At what biaxial strain in the (001) plane does the in-plane stress of MgO (rock salt) come to 5.12 GPa within 0.60 GPa? I determined this with r2SCAN calculations in VASP 6.6.1. The available runs cover -1.6, -0.8, +0.8 and +1.6 % and nothing in between.

I start at −1.6 % and get −6.37 GPa. With the value too low, I used what is known from physics: more stretching needs more tensile stress. That pointed me to −0.8 %, and the run gave −3.01 GPa.

A linear estimate gives about +1.14 %. The nearest available setting is +0.8 %, and there the value is 2.73 GPa. From a straight line through the last two runs I expect the target near +1.47 %, so I go to +1.6 %, the closest available. The result is 5.18 GPa. That is within the tolerance, so I ended the search here after four runs.